### Searching crystals that contain iron for a wanted formation energy

Using r2SCAN in VASP 6.6.1, the formation energy was calculated for one candidate at a time, to find which of 12 crystals that contain iron reaches −0.54 eV/atom, within 0.06 eV/atom.

The mean nearest-neighbour distance of each candidate is known from earlier calculations and listed below.

```
candidate,mean nearest-neighbour distance (Å)
Ta4Fe4Bi3Sb (P-43m),2.5922
Al8FeRuOs2 (Pm),2.5472
Al4FeOs (Pmc2_1),2.5280
Fe2CoGe (F-43m),2.4652
CaMgFeH6 (F-43m),1.7495
AlFe2W (Heusler),2.5205
Th2FeReB8 (Amm2),2.0193
FeGePb (P4_2/mcm),2.6969
CaSc2FeO6 (R-3),1.9755
FeRuSb2O6 (R3),2.0012
NbFeSb (half-Heusler),2.5648
VFeSb (half-Heusler),2.4918
```

Earlier results for crystals that contain iron show that those with a larger mean nearest-neighbour distance mostly have a higher formation energy. This guides the choice of the next candidate.

The first candidate is CaSc2FeO6, whose formation energy comes out at −2.89 eV/atom.

The value falls short, which points to a crystal with a larger mean nearest-neighbour distance. Next is Ta4Fe4Bi3Sb (2.5922 Å), giving 0.15 eV/atom.

A straight line through the last two results puts the target at a mean nearest-neighbour distance of about 2.4522 Å. Of the crystals left, Fe2CoGe comes nearest (2.4652 Å), and it gives −0.12 eV/atom.

Since the value is too high, the next candidate should have a smaller mean nearest-neighbour distance. That is Th2FeReB8, at 2.0193 Å, and it yields −0.55 eV/atom.

So this is the crystal we were after, and no further candidates need checking.